## Searching crystals that contain aluminium for a set effective electron mass

We searched 11 crystals that contain aluminium for an effective electron mass of 0.413 mₑ within 0.020 mₑ, running PBEsol in VASP on one candidate at a time.

From earlier calculations, the candidates had the following values of band gap:

<table>
<tr><th>candidate</th><th>band gap (eV)</th></tr>
<tr><td>AlIn7AsP7 (Pm)</td><td>0.58</td></tr>
<tr><td>YAl3Ga2N6 (Cm)</td><td>2.41</td></tr>
<tr><td>Zn2AlGa2InO8 (Pm)</td><td>1.46</td></tr>
<tr><td>AlGaS5 (I-4)</td><td>2.04</td></tr>
<tr><td>YAl3Ga3InN8 (Pm)</td><td>1.89</td></tr>
<tr><td>YAl3F12 (Im-3m)</td><td>7.12</td></tr>
<tr><td>AlGaAsP (Pc)</td><td>1.13</td></tr>
<tr><td>Al3GaBiSb3 (Pmm2)</td><td>0.39</td></tr>
<tr><td>AlGaO3 (P2_1)</td><td>3.31</td></tr>
<tr><td>AlCuCl4 (P-42c)</td><td>2.60</td></tr>
<tr><td>Al8SbAs4PN2 (Fmm2)</td><td>0.45</td></tr>
</table>

The choice was guided by earlier results for crystals that contain aluminium: a larger band gap mostly went with a larger effective electron mass.

1. The first candidate was YAl3F12, with an effective electron mass of 0.579 mₑ.
2. Since the result was too high, we chose AlCuCl4, with a smaller band gap of 2.60 eV. It gave 0.396 mₑ.

This was the crystal being looked for, and the search ended there.